Search of crystals of four elements for a wanted maximum zone-centre phonon frequency without LO shift

Among 11 crystals of four elements, one with a maximum zone-centre phonon frequency without LO shift of 748 cm⁻¹, within 20 cm⁻¹, was to be found. Candidates were calculated one at a time with r2SCAN in the unnamed plane-wave code. The volume per atom of each candidate is known from earlier calculations and is listed below.

```
candidate           volume per atom (Å³)
Ba2LuSbO6 (Fm-3m)                 14.631
Ba2HfTiS6 (Fm-3m)                 23.608
AlGaIn2O6 (P-6m2)                 11.189
BeAl2SiP4 (I-42m)                 18.643
Al3GaIn2Sb6 (P3m1)                31.201
AlGaIn2Se4 (I-42m)                26.073
Be2InCuS4 (I-42m)                 17.614
Sb2TeSeS (Cc)                     33.643
ZrHfTi2N4 (Pmmm)                  10.801
Si2SnCO8 (Cmmm)                    8.804
Al3Ga2InP6 (P3m1)                 21.281
```

For crystals of four elements, a larger volume per atom has been found in earlier results to go mostly with a lower maximum zone-centre phonon frequency without LO shift. The choice was guided by this.

The first calculation was done for Ba2HfTiS6 and gave a maximum zone-centre phonon frequency without LO shift of 453 cm⁻¹.

Too low a result was obtained, and the next candidate, AlGaIn2O6, was picked for its smaller volume per atom of 11.189 Å³. Its result is 739 cm⁻¹.

The target is met by AlGaIn2O6, which gave 739 cm⁻¹. The search took two runs.